Matching a set Young's modulus within a group of crystals of two elements

Which of 13 crystals of two elements has a Young's modulus of 132.25 GPa, within 10.00 GPa? We calculate the Young's modulus for one candidate at a time. Each run uses LDA in SIESTA.

We start from known values. The table shows the volume per atom of each candidate, taken from earlier calculations.

| candidate | structure | volume per atom (Å³) |
|---|---|---|
| LiAu | CsCl type | 13.816 |
| PtPb2 | fluorite | 24.834 |
| CdO | wurtzite | 15.694 |
| Si7Sn | P-43m | 21.447 |
| RuSe2 | P6_3/mmc | 19.207 |
| AlIr | CsCl type | 13.127 |
| MgO | rock salt | 9.174 |
| PbO | P4/nmm | 19.172 |
| SnO2 | P4_2/mnm | 12.190 |
| GaS | R-3m | 20.866 |
| MgAg | CsCl type | 17.072 |
| NiCu7 | C2/m | 10.698 |
| NbS | NiAs type | 14.977 |

Among crystals of two elements, a larger volume per atom mostly goes with a lower Young's modulus. This is known from earlier results. It guides the choice of candidates.

1. The first candidate is SnO2. Its Young's modulus comes out as 199.03 GPa.
2. We are above the target. Next is NbS, with a larger volume per atom of 14.977 Å³. Its result is 288.08 GPa.
3. The result for NbS moved away from the target. This goes against the rule of thumb. So the volume per atom is not all that counts. We continue the search. We are above the target. Next is Si7Sn, with a larger volume per atom of 21.447 Å³. Its result is 133.28 GPa.

The result is close enough to the target. This crystal is the answer.